For AlGa2As2P (Cm), the task is to locate the biaxial strain in the (001) plane that gives a density of 4.44 g/cm³, with a tolerance of 0.01 g/cm³. The runs are done with PET-OMAD-S in UPET 0.3.1. The calculations can only be run at the following settings: -2, -1, 0, +1 and +2 %.

At 0 %, the starting point, the result is 4.39 g/cm³. Our current result is too low. We know from physics that stretching a crystal usually lowers its density. This points to -1 % as the next setting, and the calculation gives 4.44 g/cm³. The result therefore meets the target of 4.44 g/cm³ within the tolerance, and we end the search.